We look for a crystal with a bulk modulus of 153.54 GPa, within 4.00 GPa, among 10 crystals of space group Cmmm that contain oxygen. Candidates are calculated one at a time with PBE, using VASP.

The following table gives the mean nearest-neighbour distance of the candidates, based on earlier calculations.

| candidate | mean nearest-neighbour distance (Å) |
|---|---|
| VWO4 | 1.97 |
| VGaO4 | 1.90 |
| Si3GeO8 | 1.79 |
| MnGeO4 | 1.89 |
| Zr3GeO8 | 2.01 |
| SnSiO4 | 1.85 |
| SrCaHf2O6 | 2.18 |
| MnSiO4 | 1.82 |
| LaTaO4 | 2.07 |
| MnSnO4 | 1.94 |

The selection is guided by a trend seen in earlier results for crystals of space group Cmmm that contain oxygen: a larger mean nearest-neighbour distance mostly comes with a lower bulk modulus. The first candidate is Zr3GeO8, and its bulk modulus comes out at 194.64 GPa. That is too high. A candidate with a larger mean nearest-neighbour distance is needed, so SrCaHf2O6 (2.18 Å) comes next and gives 154.83 GPa. This is the crystal the search was looking for.